The task is to find which of 11 crystals of space group P4/mmm has a formation energy of −2.3606 eV/atom, to within 0.1000 eV/atom. The formation energy is calculated for one candidate at a time with r2SCAN in VASP 6.6.1. For each candidate, the mean nearest-neighbour distance from previous calculations is tabulated below.

```
candidate   mean nearest-neighbour distance (Å)
Sr3Ti2RuO9                                2.114
GePb3Se4                                  2.943
Ca2ScVO6                                  2.048
TiNbAl2Ru4                                2.640
YMgNO                                     2.257
Al4GaIr5                                  2.597
InAgRe2                                   2.736
MgScNO                                    2.185
KYSn2O6                                   2.168
Al3Ni2Rh                                  2.503
In3Ag                                     3.074
```

Among crystals of space group P4/mmm, a larger mean nearest-neighbour distance has generally gone with a higher formation energy in earlier results, and the search is steered accordingly. First candidate: Al4GaIr5, giving a formation energy of −0.9379 eV/atom. Being too high, this points towards a smaller mean nearest-neighbour distance. The candidate YMgNO, with a mean nearest-neighbour distance of 2.257 Å, gives −2.3544 eV/atom. The result lies within tolerance of the target of −2.3606 eV/atom, so the search closes with this crystal.